We search 11 point defects in crystals that contain tin for a change in volume per atom of 2.053 % within 0.200 %, running r2SCAN+D3(BJ) in VASP 6.6.1 on one candidate after another.

We already know the distance to the site's neighbours of each candidate from earlier calculations, listed here.

```
candidate    crystal structure                      defect  mean distance to neighbours (Å)
In2CdSnO6                P-3m1                    12.5% Hg                            2.322
Ge3Sn2                      Cm                      25% In                            2.776
ZrSnSeS3                  P3m1   N-doped, cell of 24 atoms                            2.209
CuAu2Sn3                Cmc2_1                    16.7% As                            2.761
NbSnS4                   P-3m1  Ga-doped, cell of 24 atoms                            2.448
Hf2Sn2Se5S3                 Pm  Te-doped, cell of 24 atoms                            2.885
TiSn2Se3S3                P3m1                      25% Bi                            2.756
SiSn7                    P-43m  Sb-doped, cell of 32 atoms                            2.904
HfSnS4                    P3m1  Cl-doped, cell of 24 atoms                            2.653
TiSn2Se6                 P-3m1                      25% In                            2.722
SnSe2                CdI2 type  Cl-doped, cell of 27 atoms                            2.819
```

Earlier results for point defects in crystals that contain tin show that a larger distance to the site's neighbours mostly goes with a larger change in volume per atom. This guides the choice of the next candidate.

The first candidate is In2CdSnO6 with 12.5% Hg, with a change in volume per atom of 1.039 %.

The value undershoots, so we select Ga-doped NbSnS4, whose distance to the site's neighbours of 2.448 Å is larger. This gives -3.590 %.

Contrary to the guiding rule, Ga-doped NbSnS4 lands further from the target. The distance to the site's neighbours does not decide the outcome alone, and we go on. To raise the value, we pick a crystal with a larger distance to the site's neighbours, Sb-doped SiSn7 at 2.904 Å. It gives 2.465 %.

The straight line through the two latest results hits the target near a distance to the site's neighbours of 2.873 Å. Te-doped Hf2Sn2Se5S3, at 2.885 Å, is the nearest remaining choice and returns 2.041 %.

This crystal fits the target of 2.053 %, and the search stops here.